A target formation energy sought within crystals of space group Cm that contain sulfur

The aim is to identify, among 9 crystals of space group Cm that contain sulfur, one whose formation energy equals -0.3337 eV/atom within 0.0200 eV/atom. Each candidate is calculated separately in the unnamed code using rVV10.

The mean atomic mass of each candidate is already known and is listed below.

```
candidate,mean atomic mass (u)
PtGe4Te4S,102.81
Mo4Te3S5,77.24
PtSn2Se3S3,85.07
Cd3Sn3Te3SeS2,101.60
Si2TeS3,46.66
GeSn2Sb6Te9S3,108.82
W4Te5S3,122.46
ReSnSe2S2,87.83
TiSn2TeSeS4,68.90
```

Previous results for crystals of space group Cm that contain sulfur suggest that the formation energy is mostly higher when the mean atomic mass is higher, and the candidates are chosen accordingly.

PtGe4Te4S is taken as the starting candidate, and its formation energy is found to be -0.1210 eV/atom. With the value too high, Mo4Te3S5 is chosen next for its lower mean atomic mass of 77.24 u. The calculation returns -0.6546 eV/atom. Linear estimation from the two latest results points to a mean atomic mass near 92.62 u. The remaining candidate closest to this is ReSnSe2S2 (87.83 u), for which the result is -0.2799 eV/atom. A linear estimate from the two most recent results places the target near a mean atomic mass of 86.31 u. The closest remaining candidate is PtSn2Se3S3 (85.07 u), which yields -0.4048 eV/atom. After four runs, the search is closed without a result. The rule used to select candidates, taken together with the values already computed, places the required mean atomic mass between 85.07 u and 87.83 u. No untried candidate lies in this range. Of the crystals examined, ReSnSe2S2 came nearest, with -0.2799 eV/atom.